**Search over pressure for a target band gap of SrCN2 (R-3m)**

The aim is a band gap of 4.67 eV for SrCN2 (R-3m), within 0.01 eV, and the pressure needed for it is determined by calculation (HSE06, Quantum ESPRESSO). The crystal structures had been relaxed with PBEsol before these calculations were made. Only the settings 0, 2, 4, 6 and 8 GPa are available for the runs.

A first run was made at 0 GPa, giving 4.37 eV.

As the value from the first run, made at the edge of the available settings, was too low, only settings on one side are left to be considered. The run with 4 GPa gives 4.53 eV.

A linear estimate from the last two runs places the target near 7.5 GPa. The closest available setting is 8 GPa, where 4.67 eV was obtained.

The result lies within the tolerance of the target, and no further runs are made. In total, three runs were required.